We want the biaxial strain in the (110) plane at which the mean nearest-neighbour distance of NiPt3 (Cu3Au type) comes to 2.6976 Å, give or take 0.0070 Å. Calculations with MACE-MPA-0 in MACE 0.3.16 should tell us. Keep in mind that the calculations can only be done at -3.6, -2.4, -1.2 and 0 %.

At -2.4 %, the first result is 2.6789 Å. So far the result is too low. We know that stretching a crystal usually moves its atoms apart, so that points to -1.2 % as the next setting. It gives 2.7119 Å. This one does not converge on a setting. The target, 2.6976 Å, lies between what -2.4 % and -1.2 % give, and both are outside the tolerance. -1.2 % comes closest with 2.7119 Å. Linear interpolation suggests about -1.7 % would hit it.